The question here is which of 8 crystals that contain antimony has a minimum direct gap of 0.33 eV, to within 0.01 eV. I calculated the minimum direct gap of the candidates one after another with LDA (VWN), using FLEUR. All calculations start from structures that I relaxed previously with rVV10.

For all candidates the mean atomic mass is available beforehand. I list it in the following table.

| candidate | structure | mean atomic mass (u) |
|---|---|---|
| SnBiSbTe4 | R3m | 137 |
| InGeSb3S7 | P3m1 | 65 |
| GeSb2Te4 | R-3m | 118 |
| GeBiSb3S7 | P3m1 | 73 |
| GeBi2Sb2Te7 | P3m1 | 136 |
| YPbSbI2 | P-6m2 | 134 |
| GeBi2Sb2Te7 | P-3m1 | 136 |
| Ge2Sb2Te5 | P-3m1 | 114 |

Within crystals that contain antimony, earlier calculations show that the minimum direct gap mostly moves against the mean atomic mass, such that a higher mean atomic mass means a smaller minimum direct gap. The search followed this trend. My first calculation was for GeBi2Sb2Te7 (P-3m1), giving 0.25 eV. This is too low, so I turned to a crystal with a lower mean atomic mass: Ge2Sb2Te5, whose mean atomic mass is 114 u. It gave 0.33 eV. With this result inside the tolerance, I identified this crystal as the one sought.